**A minimum direct gap to order: picking from crystals that contain gallium**

The search covers 16 crystals that contain gallium, looking for one with a minimum direct gap of 0.293 eV, within 0.060 eV. Each candidate is calculated separately with r2SCAN+D3(BJ) in VASP.

The following table lists the mean nearest-neighbour distance of the candidates, known from earlier calculations.

| candidate | mean nearest-neighbour distance (Å) |
|---|---|
| Al3GaSb2As2 (Amm2) | 2.521 |
| AlGaIn2As4 (Pmm2) | 2.503 |
| Ga8Se7S (Pm) | 2.425 |
| Ga3AlAs4 (P-4m2) | 2.443 |
| GaTlTeSe (R3m) | 2.641 |
| Ga4TeSeS2 (Cm) | 2.424 |
| GaIn3Se4 (Pm) | 2.570 |
| GaAlAs2 (Cm) | 2.441 |
| GaS (R3m) | 2.326 |
| Ga8Te3Se3S2 (Pm) | 2.450 |
| AlGa2BN4 (Pmm2) | 1.689 |
| Al2GaInP4 (P3m1) | 2.378 |
| Ga7InSe7S (P3m1) | 2.457 |
| GaBPN (R3m) | 1.768 |
| Ga2TeSe (P-3m1) | 2.497 |
| GaAgO2 (R-3m) | 2.017 |

Earlier results for crystals that contain gallium show that those with a larger mean nearest-neighbour distance mostly have a smaller minimum direct gap. This guides the choice of the next candidate. We begin with Ga8Te3Se3S2. Its minimum direct gap comes out as 1.079 eV. The value is above the target, so the next choice is GaTlTeSe, with a larger mean nearest-neighbour distance of 2.641 Å, and it gives 0.286 eV. This is the crystal the search was looking for, found after two runs.